I wanted one of 12 crystals of two elements with an elastic constant C44 of 21 GPa, within 2 GPa. The candidates were calculated one by one with PET-OMat-S+D3(BJ) in UPET 0.3.1. From earlier calculations we already know the mean nearest-neighbour distance of every candidate:

| candidate | structure | mean nearest-neighbour distance (Å) |
|---|---|---|
| K2S | antifluorite | 3.1783 |
| ZnSe | zinc blende | 2.4513 |
| In2O3 | P-3m1 | 2.1721 |
| SnS2 | CdI2 type | 2.5825 |
| AlSe | P6_3mc | 2.4558 |
| AlCl3 | R-3c | 2.3410 |
| BP | zinc blende | 1.9494 |
| BeTe2 | Pa-3 | 2.6639 |
| Bi2Te3 | R-3m | 3.1026 |
| VI2 | CdI2 type | 2.8141 |
| GaF3 | R-3c | 1.9191 |
| HgS | zinc blende | 2.5636 |

What helps here is that, in earlier results for crystals of two elements, a larger mean nearest-neighbour distance has mostly come with a lower elastic constant C44. So the mean nearest-neighbour distance can guide which one to check.

1. First up: BP, with an elastic constant C44 of 178 GPa.
2. Since the result is above the target, I picked a crystal with a larger mean nearest-neighbour distance, K2S with 3.1783 Å, and got 8 GPa.
3. From the last two results, a linear estimate gives a mean nearest-neighbour distance of about 3.0843 Å. Of the remaining crystals, Bi2Te3 is nearest with 3.1026 Å. Its result is 26 GPa.

After three runs, I have to report that the search came up empty. The results and the search rule both point to a mean nearest-neighbour distance somewhere between 3.1026 Å and 3.1783 Å, and there's no untried candidate in that interval. Bi2Te3's value of 26 GPa was the nearest we got.